Search among 14 crystals that contain arsenic for a volume per atom of 23.8 Å³ within 0.6 Å³, calculating one candidate at a time with MACE-MPA-0 in MACE. Mean atomic mass, already known, for each candidate:

```
candidate,structure,mean atomic mass (u)
GaAlAs2,P3m1,61.64
Eu3Zn6AsP5,P31m,71.86
LiGaAs2O7,C2,30.77
Ca3AsN,Pnma,41.83
Li2Fe2AsP,P4mm,38.58
AlInAs2,R3m,72.91
Al7BSb4As4,Pm,61.65
KCa4AsO3,P-6m2,35.81
RuAs2,Pnnm,83.64
BaSrAl2As2,Pm,71.46
B4AsN3,Pmm2,20.02
Cu4SnAs10,R3m,74.81
Ba2VAsN4,P4mm,57.07
Ga3In3Sb2As4,Pm,91.40
```

The choice is guided by earlier results for crystals that contain arsenic: where the mean atomic mass is higher, the volume per atom is mostly larger. The first candidate, AlInAs2, gives 26.3 Å³. To bring the result down, GaAlAs2 was tried, having a lower mean atomic mass of 61.64 u. It gives 23.6 Å³. It is within tolerance, so this is the crystal sought.